### Finding the biaxial strain in the (100) plane that gives CrMoSi2 (P2_1) a chosen volume per atom

The question: at which biaxial strain in the (100) plane does the volume per atom of CrMoSi2 (P2_1) reach 12.966 Å³, within 0.030 Å³? Calculations with r2SCAN in VASP answer it. Only the settings -1.6, -0.8, 0, +0.8 and +1.6 % are open to us.

We begin at 0 %. The result is 13.188 Å³. So far the value is too high. We know that stretching a crystal usually gives it more volume. The search therefore moves to -0.8 %. The result is 13.047 Å³. A linear estimate from the last two runs points to about -1.26 %. The closest setting we can use is -1.6 %. The result there is 12.912 Å³. The target of 12.966 Å³ is bracketed by -1.6 % and -0.8 %. There is no setting between these two. Neither result is within the tolerance. We report -1.6 % as closest, with 12.912 Å³. A straight line between the two results hits the target at roughly -1.28 %.